This search varies the pressure for H12C20S (P-1). The target minimum direct gap is 1.061 eV, within 0.007 eV. Each run is a calculation with SCC-DFTB+LJ in DFTB+ 25.1. The structures used here come from a relaxation with rVV10. That step came first. Only the settings 0, 1, 2 and 3 GPa can be computed.

At 2 GPa, the first run gives 0.956 eV.

The value so far is too low. A second run follows at 0 GPa, to see which way to go. Result: 1.063 eV. This is within the tolerance. The search ends.